For ErSc (WC type), the strain along [0001] under uniaxial stress is varied until the mean nearest-neighbour distance is within 0.0030 Å of 3.3577 Å. The runs use MACE-MPA-0 in MACE 0.3.16. Results can be obtained for -1.5, -0.75, 0, +0.75 and +1.5 %, and for no setting in between or beyond.

At 0 %, the first calculation gives 3.3285 Å. So far the result is too low. It is known that stretching a crystal usually moves its atoms apart. This points to +1.5 % as the next setting, and it gives 3.3565 Å. This run is within the tolerance. No further settings are tried.